The question is at which share of Se replaced by S the lattice parameter c of Sc2GeSe4 (I-4m2) reaches 10.82 Å, within 0.02 Å. Calculations with PBE in VASP answer it. No runs can be made at settings other than 0, 25, 50, 75 and 100 %.

The first setting is 0 %. It yields 10.96 Å. Run 1 used the outermost setting. The value was above the target. Settings past this end do not exist. The search therefore continues inward with 25 %. This run gives 10.95 Å. The target is still ahead in the same direction. The run at 50 % gives 10.82 Å. This matches the target of 10.82 Å closely enough. The search ends.